Our task is to find, among 14 crystals of four elements, a crystal whose density is 10.44 g/cm³, within 0.30 g/cm³. Each candidate is calculated in turn with PBEsol, using VASP 6.6.1.

The following table gives the mean atomic mass of all candidates, known before the search begins.

```
candidate	mean atomic mass (u)
Al4Co2RhRu (Pmm2)	53.72
Zr4Co4BiSb3 (P-43m)	97.91
Fe2CoNiB4 (Pmc2_1)	34.07
AlGa2SbP2 (I-4m2)	58.36
BaCaZr2O6 (I-42m)	45.59
Sc2Al2InN5 (R-3m)	32.87
Sc2Ge2Te3Se2 (Cm)	86.21
AlB6P3N4 (Cm)	17.20
Fe4Co2SiGe (Pmn2_1)	55.25
SrHfCuO4 (I4mm)	56.24
ZrTi3S4O4 (Cm)	35.59
ZrV2W3Si3 (Amm2)	92.10
MnWSeS (P3m1)	87.45
AlGaBi2O6 (P-6m2)	61.07
```

To choose the next candidate, we use a trend seen in earlier results for crystals of four elements: where the mean atomic mass is higher, the density is mostly higher as well. Starting with AlB6P3N4, we obtain 3.31 g/cm³. We fall short of the target, so the next candidate is ZrV2W3Si3, with a higher mean atomic mass of 92.10 u. Its result is 10.36 g/cm³. This crystal meets the requirement, which completes the search.